Here I determine the pressure at which GaN (Pm-3n) reaches a width of the top valence band of 1.60 eV, within 0.01 eV, by calculation with PBE in the unnamed plane-wave code. I can only carry out calculations at -2, -1, 0, 0.3, 0.7, 3, 5, 7.5 and 10 GPa and at no other setting.

Starting at 0 GPa, I get 1.49 eV. Too low. I need a second run to see which way to move, and at 0.3 GPa I obtain 1.50 eV. From the last two points, a straight line gives roughly 3.30 GPa. The closest setting I can use is 3 GPa, and it gives 1.54 eV. A straight line through the last two runs reaches the target at about 7.05 GPa. The nearest available setting is 7.5 GPa, which gives 1.61 eV. This satisfies the tolerance, so no further run is needed.